### On the strain along [001] under uniaxial stress at which Sr2CuBr2O2 (I4/mmm) attains a set mean nearest-neighbour distance

The strain along [001] under uniaxial stress is to be found at which Sr2CuBr2O2 (I4/mmm) has a mean nearest-neighbour distance of 2.4992 Å, within 0.0005 Å. Calculations are done with PBE+D3(BJ) in CP2K 2026.2. Runs are restricted to the settings 0, +0.75, +1.5 and +2.25 %.

The search begins at 0 %, which gives 2.4899 Å. The value so far is too low. Since stretching a crystal usually moves its atoms apart, +1.5 % was run next. It gave 2.4962 Å. A straight line through the last two runs reaches the target at about +2.21 %. The nearest available setting, +2.25 %, gives 2.4991 Å. This result lies within the tolerance, so no further runs are needed. Total: three runs.

The runs are collected in the following table, in the order in which they were carried out.

```
strain (%)	mean nearest-neighbour distance (Å)
0	2.4899
1.5	2.4962
2.25	2.4991
```